Among 10 crystals that contain aluminium, the aim is to find one with a band gap of 1.6 eV, within 0.1 eV, calculating one candidate at a time with r2SCAN in the unnamed code. Earlier calculations give the mean nearest-neighbour distance of each candidate, as listed below.

```
candidate,mean nearest-neighbour distance (Å)
AlGaSbN (P3m1),2.1175
Sc3AlBN5 (Cm),1.8693
TiAlCu (I4mm),2.5936
NbAl2 (I4/mmm),2.7339
Al3AgAs2Te2 (P-4m2),2.5554
Al2Ru (Pnma),2.5598
Al6Sb3AsP2 (P31m),2.4700
Sc3Al3Ga2In3BN12 (P3),1.9063
Sc3Al3In5BN12 (P31m),1.9280
AlCuSO (P2/m),2.0299
```

Among crystals that contain aluminium, a larger mean nearest-neighbour distance has mostly gone with a smaller band gap in earlier results, and the choice of candidates follows this.

First, Al6Sb3AsP2 is calculated, giving a band gap of 0.8 eV. The result is too low, so the next candidate should have a smaller mean nearest-neighbour distance: AlCuSO, at 2.0299 Å, which gives 0.8 eV. With the value too low, Sc3Al3Ga2In3BN12 follows, having a smaller mean nearest-neighbour distance of 1.9063 Å. It gives 1.6 eV. Here the tolerance is met, and this crystal is the one that was looked for.